This memo tracks a search on AlGa2N3 (P3m1). The biaxial strain in the (0001) plane is varied until the minimum direct gap is 2.23 eV within 0.02 eV. All runs use PBEsol in Quantum ESPRESSO 7.5. The run grid is fixed at -1, 0, +1 and +2 %. Points between these settings cannot be run.

We begin at 0 % and get 2.31 eV. Too high. The direction is not yet known. A probe at −1 % gives 2.37 eV.

A straight line through the last two runs reaches the target at about +1.3 %. The nearest available setting is +1 %. It gives 2.24 eV. That meets the target of 2.23 eV within the tolerance. No further runs are needed.